Target surface energy within films that contain zinc

Which of these 11 films that contain zinc has a surface energy of 0.598 J/m², give or take 0.040 J/m²? We work through them one by one with SevenNet-l3i5+D3(BJ) runs in SevenNet 0.13.0. Earlier calculations give the mean nearest-neighbour distance for all candidates, collected in this table.

| candidate | crystal structure | film | mean nearest-neighbour distance (Å) |
|---|---|---|---|
| Zn2SeS(010) | Pmc2_1 | 6.7 Å | 2.347 |
| ZnP2O6(001) | C2/c | 9.5 Å | 1.574 |
| ZnCd3Te4(010) | Cm | 9.0 Å | 2.720 |
| Mg2ZnHgSe4(010) | Cm | 8.4 Å | 2.494 |
| ZnCdTe2(11-20) | R3m | 4.4 Å | 2.642 |
| Zn5TeSe2S2(100) | I-4m2 | 6.1 Å | 2.374 |
| MgZn2O3(010) | Imm2 | 14.7 Å | 1.953 |
| MgZnSe2(11-20) | R3m | 12.2 Å | 2.458 |
| MgZn3O4(010) | Cm | 4.9 Å | 1.921 |
| ZnO(10-10) | wurtzite | 11.4 Å | 1.940 |
| ZnSiN2(11-20) | R3m | 7.6 Å | 1.768 |

The choice is guided by earlier results for films that contain zinc, where a larger mean nearest-neighbour distance mostly came with a lower surface energy.

First candidate: MgZn2O3(010), with a surface energy of 1.212 J/m². The last result is above the target, so the search moves to a larger mean nearest-neighbour distance. Mg2ZnHgSe4(010), with 2.494 Å, gives 0.476 J/m². Linear estimate: a mean nearest-neighbour distance of about 2.404 Å. The nearest remaining candidate is Zn5TeSe2S2(100) at 2.374 Å, which gives 0.601 J/m². This is the crystal we were looking for, found after three runs.